For Sc3In2N5 (R-3m), the aim was to find the strain along [0001] under uniaxial stress at which the mean nearest-neighbour distance came to 2.235 Å, to within 0.001 Å. This was done by calculations with PET-OMAD-S+D3(BJ), using UPET. Calculations could be performed at -2, -1, 0, +1 and +2 %, and at these settings alone.

A first run was made at 0 %. It gave 2.243 Å.

The value obtained so far was too high. Since stretching a crystal usually moves its atoms apart, the next run used -2 %, which gave 2.235 Å.

This was within the tolerance: -2 % gave 2.235 Å, and the target of 2.235 Å was reached after two runs.